Which value of the thickness of a film with (111) faces brings CdF2 (fluorite) to the wanted electron affinity

The question was what thickness of a film with (111) faces brings the electron affinity of CdF2 (fluorite) to 4.898 eV, give or take 0.004 eV. I searched for the answer with HSE06@PBE in GPAW. Before these calculations I had relaxed the crystal structures with PBE. Any run I do has to be at one of 9.5, 12.7, 15.9 and 19 Å, as no other settings are possible.

At 15.9 Å, the first result was 4.970 eV. Since the value was too high and one run says nothing about the direction, I checked 12.7 Å too and found 4.946 eV. The direction was right but the step too small, so the next run was at 9.5 Å, which gave 4.899 eV. This is close enough to 4.898 eV, and the search ended with that run.